## Search among crystals of space group Cc for a target longitudinal speed of sound

The aim is to find, among 10 crystals of space group Cc, one with a longitudinal speed of sound of 4.5 km/s, within 0.2 km/s. Candidates are calculated one at a time with PBEsol in the unnamed plane-wave code. From earlier calculations, the volume per atom is known for every candidate:

| candidate | volume per atom (Å³) |
|---|---|
| In2TeS2 | 28.726 |
| GaInTeS2 | 28.128 |
| AlGaTeS2 | 25.038 |
| CuGe2As3 | 21.820 |
| Sc4Ga2Ge3O15 | 12.098 |
| HfSiN2O | 15.104 |
| ZnSnAsP | 23.593 |
| ZrSiN2O | 15.318 |
| TiSiN2O | 14.090 |
| InCuSeS | 22.335 |

Earlier results for crystals of space group Cc show that those with a larger volume per atom mostly have a lower longitudinal speed of sound, and this guides the choice. The first candidate is GaInTeS2, with a longitudinal speed of sound of 3.0 km/s. Since the result is too low, InCuSeS is chosen for its smaller volume per atom (22.335 Å³). It gives 4.4 km/s. Here the result falls within the tolerance, identifying this crystal as the one looked for.